# Search over the biaxial strain in the (10-10) plane for a target density of CaAuSb (P6_3mc)

The question was at which biaxial strain in the (10-10) plane CaAuSb (P6_3mc) would have a density of 7.70 g/cm³, to within 0.01 g/cm³. Calculations with r2SCAN in VASP 6.6.1 were used to answer it. Because runs were possible at 0, +0.8, +1.6 and +2.4 % only, the search was restricted to this set of settings.

I started at +0.8 %, which gave 7.78 g/cm³. At this point the value was too high. From physics, stretching a crystal usually lowers its density. Following this, +1.6 % was run next and gave 7.70 g/cm³. The result was within the tolerance, and the search ended here after two runs.